Suppose an electron affinity of 3.007 eV is required, within 0.080 eV. Which of 12 single layers provides it? We calculate candidates one at a time, using GPAW with HSE06@PBE. Structural relaxation was not part of these runs: it had been done before with rVV10.

Before starting, we collect the band gap of each candidate from earlier calculations in a table.

| candidate | band gap (eV) |
|---|---|
| BN | 5.664 |
| SnS | 2.079 |
| WMoSe4 | 1.903 |
| MoTe2 | 1.546 |
| WSe2 | 2.132 |
| GeS | 2.421 |
| Sb2Se3 | 1.267 |
| MoSe2 | 1.985 |
| GeSnBi4Te8 | 1.061 |
| WMoTe4 | 1.497 |
| MoS2 | 2.267 |
| AlN | 4.043 |

Here we rely on earlier results for single layers, in which a larger band gap mostly goes together with a smaller electron affinity. The first candidate is GeSnBi4Te8, whose electron affinity comes out as 4.176 eV. To bring the result down, the search picks a crystal with a larger band gap: GeS (2.421 eV). It gives 3.004 eV. Since this crystal meets the target, the search is complete after two runs.